SiGe (wurtzite): finding the thickness of a hydrogen-capped film with (11-20) faces that gives the wanted electron affinity

The question here is which thickness of a hydrogen-capped film with (11-20) faces gives SiGe (wurtzite) an electron affinity of 2.35 eV, within 0.04 eV. I calculated it with r2SCAN in VASP 6.6.1. The only settings available for runs are 3.9, 5.9, 7.8 and 9.8 Å.

Starting at 9.8 Å, I get 3.14 eV. Since the starting setting was already an extreme one and the result was too high, I could only move in one direction. The next run, with 5.9 Å, gives 2.76 eV.

Not far enough yet, so the next run is further along at 3.9 Å, which gives 2.36 eV. The target of 2.35 eV is met within the tolerance, and the search stops.